Problem: which of 10 crystals that contain carbon has a bulk modulus of 159 GPa, within 8 GPa? We calculate the bulk modulus one candidate at a time, with MACE-MPA-0 in MACE 0.3.16. Earlier calculations provide one number per candidate, the formation energy. The table shows them.

| candidate | formation energy (eV/atom) |
|---|---|
| Mg2Co3Ni3C2 (P-4m2) | -0.10 |
| Ti4V4CN7 (Amm2) | -1.34 |
| GeSnPb5C5 (Cm) | 1.18 |
| Si6GeSnC6 (R3m) | 0.09 |
| Ti2Nb2CN3 (I4/mmm) | -1.22 |
| CaZrB4C4 (P4/m) | -0.32 |
| ZrTi2MoC4 (C2/m) | -0.65 |
| Hf4NbAlC6 (C2) | -0.66 |
| SiGePbC (I2_12_12_1) | 0.46 |
| NbV2BC2 (P3m1) | -0.45 |

Earlier results give us a guide for crystals that contain carbon. In them, the formation energy and the bulk modulus mostly move in opposite directions. So a higher formation energy points to a lower bulk modulus.

We start with Ti2Nb2CN3. The calculation gives 281 GPa. That value is too high. A higher formation energy should help, so we try Mg2Co3Ni3C2 (-0.10 eV/atom). The result is 159 GPa. This lies within the tolerance. The search therefore stops at this crystal.